Finding the biaxial strain in the (100) plane at which YB3O6 (Ibam) reaches a target minimum direct gap

To find the biaxial strain in the (100) plane that brings the minimum direct gap of YB3O6 (Ibam) to 5.79 eV (tolerance 0.02 eV), we ran a series of r2SCAN calculations in the unnamed code. Only the settings -2.4, -1.2, 0, +1.2 and +2.4 % are accessible in the present set of runs.

At 0 %, the initial calculation yields 5.87 eV. To establish a direction after this too-high value, we calculated at -1.2 %, obtaining 5.94 eV. The linear estimate from the last two runs is about +1.4 %. Choosing the nearest setting, +1.2 %, gives 5.79 eV. With 5.79 eV at +1.2 %, the search ends after three runs.

The runs described above are listed below in the order in which they were performed.

```
strain (%)	minimum direct gap (eV)
0	5.87
-1.2	5.94
1.2	5.79
```